The task is to pick out, among 8 films with (010) faces, one with an electron affinity of 3.7 eV, within 0.1 eV. Each candidate is calculated in turn with r2SCAN+rVV10 in VASP. The crystal structures used here had previously been brought to equilibrium with r2SCAN.

Each candidate's band gap has been calculated before, and those values are collected below.

```
candidate       crystal structure    film  band gap (eV)
BaAg2SnS4(010)               I222   3.6 Å           2.37
MgCd2C3N6(010)               C2/m  15.5 Å           2.57
TlBS3(010)                 P2_1/c   5.9 Å           2.47
MgGeP2(010)                Pna2_1  16.3 Å           1.63
LiHC2O2(010)                  P-1   4.7 Å           3.24
RuAs4(010)                 P2_1/c  10.2 Å           0.21
Sc2HfGeO7(010)                 Cm  13.2 Å           4.42
AlGaS3(010)                    Cc  12.8 Å           2.54
```

In earlier calculations on films with (010) faces, a larger band gap has mostly been accompanied by a smaller electron affinity, which gives the search a sensible direction.

The search starts with RuAs4(010), which gives 4.8 eV. Being too high, the result points towards a larger band gap, so MgGeP2(010) is tried next. Its band gap is 1.63 eV, and it yields 4.0 eV. A straight line through the last two results puts the target at a band gap of about 2.16 eV. Of the crystals left, BaAg2SnS4(010) comes closest with 2.37 eV, and it gives 3.7 eV. This result is close enough to the target of 3.7 eV, which makes this crystal the one sought.